Which pressure gives W (Pm-3n) a shortest interatomic distance of 2.498 Å? A deviation of up to 0.001 Å is accepted. The shortest interatomic distance is calculated with PBEsol in the unnamed plane-wave code. The choice of setting is limited to -1, 0, 0.3, 0.7, 1.5, 5, 7.5 and 10 GPa.

The first run, at 0 GPa, gives 2.517 Å.

So far the result is too high. We know that pressure usually brings the atoms closer together. That points to 0.7 GPa, which gives 2.515 Å.

Assuming a straight line through the last two runs, the target falls at about 6.65 GPa. The nearest setting, 7.5 GPa, gives 2.498 Å.

Close enough to the target of 2.498 Å. The search ends after three runs.